Here the question is at which pressure the density of Si7Ge2Sn7 (P3m1) comes to 4.938 g/cm³ (within 0.010 g/cm³). Calculations with PBEsol in GPAW provide the answer. Runs are available at 0, 1, 2, 3 and 4 GPa and at no other settings.

The first run, at 0 GPa, gives 4.650 g/cm³. The value so far is too low. Since pressure raises the density, the next run moved to 1 GPa, which gave 4.727 g/cm³. The linear estimate based on the last two runs is about 3.7 GPa. Running at 4 GPa, the nearest setting on offer, gives 4.932 g/cm³. This is within the tolerance of the target value, so the search ends here after three runs.